**Locating the biaxial strain in the (0001) plane that yields the required band gap in AlBN2 (R3m)**

Runs with optB88-vdW in CP2K are used to determine the biaxial strain in the (0001) plane at which AlBN2 (R3m) has a band gap of 3.37 eV, within 0.01 eV. Results can only be obtained for -1.6, -0.8, 0, +0.8 and +1.6 %.

A first run at -0.8 % yields 3.40 eV. Too high, but with only one point the direction is unclear. A second run at 0 % gives 3.44 eV.

On a linear estimate from the two latest runs, the target lies near -1.40 %. The nearest setting is -1.6 %, giving 3.33 eV. No available setting reaches 3.37 eV within the tolerance. The adjacent settings -1.6 % and -0.8 % give results on either side of it. Setting -0.8 % is the closer, with 3.40 eV, and a linear estimate between the two gives about -1.14 %.

For reference, the runs are summarised here in the sequence in which they were made.

| strain (%) | band gap (eV) |
|---|---|
| -0.8 | 3.40 |
| 0 | 3.44 |
| -1.6 | 3.33 |